### Matching a desired shear modulus within a set of crystals that contain copper

The question here is which of 16 crystals that contain copper has a shear modulus of 33.7 GPa, to within 1.0 GPa. I calculated the shear modulus of the candidates one after another with EAM, using LAMMPS 22 Jul 2025.

The following table gives the previously calculated mean nearest-neighbour distance for each candidate.

| candidate | structure | mean nearest-neighbour distance (Å) |
|---|---|---|
| NiCu2Pt | R-3m | 2.53 |
| Ti3Al2Cu | P2/m | 2.78 |
| CoCu2 | CdI2 type | 2.53 |
| CoCuPd | P-3m1 | 2.59 |
| Co3Ni3Cu2 | P-4m2 | 2.51 |
| CoNi3Cu4 | R3m | 2.51 |
| ZrTiCu2 | P4/mmm | 2.69 |
| Co2CuPt | P2/m | 2.55 |
| Fe8Ni3Cu | P-3m1 | 2.53 |
| Ni2CuAu5 | P2/m | 2.70 |
| Co2Cu2Ag | R-3m | 2.53 |
| CoCu2Ag | P3m1 | 2.57 |
| CuAu7 | C2/m | 2.79 |
| NiCu2Pt | I4/mmm | 2.53 |
| CoCu9Pt2 | P4/mmm | 2.54 |
| Fe2NiCu | P4/mmm | 2.52 |

I chose candidates using a trend seen in earlier results for crystals that contain copper: those with a larger mean nearest-neighbour distance mostly have a lower shear modulus.

I started the search with Fe8Ni3Cu, whose shear modulus came out as 38.7 GPa. This is too high, so I turned to a crystal with a larger mean nearest-neighbour distance: CoCu2Ag, whose mean nearest-neighbour distance is 2.57 Å. It gave 33.5 GPa. With 33.5 GPa, CoCu2Ag lies within the tolerance of the target. The search took two runs.